The task is to find a crystal with a maximum zone-centre phonon frequency without LO shift of 131 cm⁻¹, within 20 cm⁻¹, among 10 crystals of two elements. The maximum zone-centre phonon frequency without LO shift of each candidate is computed separately with PBE in VASP 6.6.1.

For each candidate, the mean nearest-neighbour distance from earlier calculations is:

```
candidate    structure  mean nearest-neighbour distance (Å)
TlF        zinc blende                               2.6618
VH           rock salt                               1.9729
MgTe            P6_3mc                               2.8176
BeCo         CsCl type                               2.2442
AgMo3       Cu3Au type                               2.8247
TaP            WC type                               2.5413
VO2           fluorite                               2.0581
PdAs2             Pa-3                               2.4841
NaAu2      cubic Laves                               2.9672
InAg           WC type                               2.9935
```

For crystals of two elements, earlier results indicate that the maximum zone-centre phonon frequency without LO shift is mostly lower where the mean nearest-neighbour distance is larger. The choice of candidates follows this trend.

The first candidate is VH. Its maximum zone-centre phonon frequency without LO shift comes out as 996 cm⁻¹.

This result is too high. A crystal with a larger mean nearest-neighbour distance is tried next. That is InAg, with a mean nearest-neighbour distance of 2.9935 Å. It gives 140 cm⁻¹.

Since this agrees with the target 131 cm⁻¹, the crystal sought has been found.